For VCu3S4 (P-43m) I look for the strain along [001] under uniaxial stress at which the band gap comes to 0.99 eV, within 0.01 eV, using LDA (VWN) calculations in FLEUR MaX-R8.1. These values rest on structures that had already been relaxed, using PBEsol rather than the present method. I can only run the calculation at 0, +1.2, +2.4 and +3.6 %, so I will restrict the search to these settings.

My first calculation is at 0 %. It gives 1.02 eV.

My first run used a setting at one end of the range, and the value came out too high. That leaves settings on one side only, so I try +2.4 % next, which gives 0.94 eV.

A straight line through the last two runs reaches the target at about +0.9 %. The nearest setting available is +1.2 %, which gives 0.98 eV.

This is close enough to the target of 0.99 eV, and the search ends after three runs.